The aim is to find the strain along [010] under uniaxial stress at which the transverse strain of ZrHfN (Cmmm) reaches 0.47 %, within 0.04 %, using vdW-DF-cx calculations in SIESTA. Runs are possible only at the following settings: -2, -1, +1 and +2 %.

At +1 %, the first result is -0.22 %. So far the result is too low. It is known that a crystal that is stretched in one direction usually shrinks across it. Following this, the search moves to -1 % and obtains 0.23 %. Next, -2 % is chosen as the setting nearest to -2.1 %, where a straight line through the last two runs meets the target. It gives 0.47 %. That is close enough to 0.47 %, and the search stops after three runs.